Using MACE with MACE-MPA-0, the elastic constant C11 is calculated for one candidate at a time, to find which of 12 crystals that contain antimony has a value of 78.3 GPa, within 7.0 GPa.

Earlier calculations give the formation energy for every candidate, as shown in the following table.

| candidate | formation energy (eV/atom) |
|---|---|
| Ti2CoCuSb2 (R3m) | -0.41 |
| Ca2SbPO6 (Fm-3m) | -2.14 |
| Sb2SeO2 (I4/mmm) | -0.97 |
| InBiSbAs (R3m) | 0.06 |
| Mg4PbSb2P2 (P4/mmm) | -0.24 |
| AlGa2SbAs2N2 (P3m1) | -0.13 |
| Li2CuSb (Heusler) | -0.30 |
| BaSrBiSb5 (P4/mmm) | -0.42 |
| GaSb2P3 (P-6m2) | 0.20 |
| Ga5SbAs4P2 (R3) | -0.24 |
| NaLi3Nb2Sb2O12 (R3) | -2.19 |
| In4BiSbP2 (R3m) | -0.08 |

Among crystals that contain antimony, the elastic constant C11 has mostly been found to decrease as the formation energy becomes higher in earlier results, so this helped decide which candidate to try next. The search starts with GaSb2P3, which gives 41.8 GPa. This is too low, so the next candidate has a lower formation energy: Mg4PbSb2P2, with -0.24 eV/atom. It gives 71.6 GPa. This matches the target of 78.3 GPa within the tolerance, so the search among the crystals ends here.